For ZnSe (zinc blende), the strain along [001] under uniaxial stress was sought at which the density equalled 5.406 g/cm³ to within 0.004 g/cm³. The runs used PBEsol in the unnamed plane-wave code. The workflow allowed runs at -3, -1.5, 0, +1.5 and +3 % and at no other settings.

The search began at 0 %, which gave 5.363 g/cm³. The current value was too low, and stretching a crystal usually lowers its density. Accordingly, −3 % was chosen as the next setting. Its run gave 5.404 g/cm³. The result lay close enough to the target of 5.406 g/cm³, so the search stopped here.